Among 12 crystals of space group P6_3/mmc, we look for a maximum zone-centre phonon frequency without LO shift of 689.9 cm⁻¹, give or take 20.0 cm⁻¹. The candidates are calculated one after another using MACE-MPA-0+D3(BJ) in MACE. The candidates and their mean atomic mass, which is known in advance, are as follows.

```
candidate,mean atomic mass (u)
GaS,51
GaCuO2,41
InTe,121
GaInO3,47
MoS2,53
KLiO2,20
InSe,97
Cs3AgO,105
ScAlO3,24
InS,73
Na2MgSn,47
ScInO3,42
```

Earlier results give us a hint for crystals of space group P6_3/mmc. Those whose mean atomic mass is higher mostly have a maximum zone-centre phonon frequency without LO shift that is lower, so we pick candidates with that in mind.

First up is InS. Its maximum zone-centre phonon frequency without LO shift is 303.5 cm⁻¹.

With the result below the target, the next choice is KLiO2, which has a lower mean atomic mass of 20 u. Its result is 797.3 cm⁻¹.

Drawing a straight line through the two latest results suggests a mean atomic mass of about 32 u. The closest remaining candidate is ScAlO3 (24 u), which gives 772.6 cm⁻¹.

Too high. We move to GaCuO2, whose mean atomic mass is higher at 41 u, and get 685.8 cm⁻¹.

This crystal is the one we were looking for, and the search stops here.